We want to find which of 11 crystals that contain cadmium has a Young's modulus of 157 GPa, within 4 GPa. We calculate the Young's modulus for one candidate at a time with MACE-MPA-0 in MACE.

The table below lists the formation energy for each candidate, taken from earlier calculations.

| candidate | structure | formation energy (eV/atom) |
|---|---|---|
| Cd2GeSnAsP3 | Pc | -0.068 |
| Cd2SnO4 | Imma | -1.477 |
| CaZn5CdCo5 | P3m1 | 0.037 |
| Cd4SiGeO8 | P2/m | -1.606 |
| Mg3Zn2CdO6 | Pm | -2.071 |
| ZrCdO3 | R3c | -2.551 |
| Cd2SeSO8 | Pm | -1.281 |
| AlCdCuHgSe4 | I-4 | -0.527 |
| Mg3CdO4 | P3m1 | -2.328 |
| Mg2CdAsP | P-4m2 | -0.362 |
| MgZn4CdO6 | Cmmm | -1.567 |

The choice follows a trend from earlier results. In crystals that contain cadmium, the Young's modulus is mostly lower when the formation energy is higher.

The first candidate is Cd4SiGeO8, and its Young's modulus is 144 GPa. The value falls short of the target. We therefore try Mg3CdO4, which has a lower formation energy of -2.328 eV/atom, and obtain 96 GPa. For Mg3CdO4, the result departs from the target, which the rule of thumb does not predict. Other factors besides the formation energy play a role, so we continue. Since the last value is too low, the next candidate is ZrCdO3, with a lower formation energy of -2.551 eV/atom. We obtain 158 GPa. That is close enough to 157 GPa, and the search ends with this crystal.